## Target band gap: a search over crystals of space group Cmmm

Which of 13 crystals of space group Cmmm has a band gap of 1.826 eV, within 0.100 eV? We compute the band gap one candidate at a time with PBE in ABINIT. These calculations use structures relaxed with PBEsol. Known values of the mean atomic mass for the candidates:

```
candidate  mean atomic mass (u)
NbRuO4                       43
CaZnO2                       34
NbMo3                        95
Sc3GaN4                      33
HfSiO4                       45
VSnS4                        50
HfTi2TaO8                    49
ZrGeO4                       38
HfGeO4                       53
HfSi3O8                      33
ZrSi3O8                      25
TiSi3O8                      22
Sc3AlN4                      27
```

Following earlier results for crystals of space group Cmmm, in which a higher mean atomic mass mostly came with a smaller band gap, the choice is made accordingly.

Starting with Sc3GaN4, the band gap comes out as 0.511 eV. Since the value is too low, we pick TiSi3O8 with its lower mean atomic mass (22 u) and obtain 1.826 eV. The target, 1.826 eV, is met within tolerance, so the search ends with this crystal after two runs.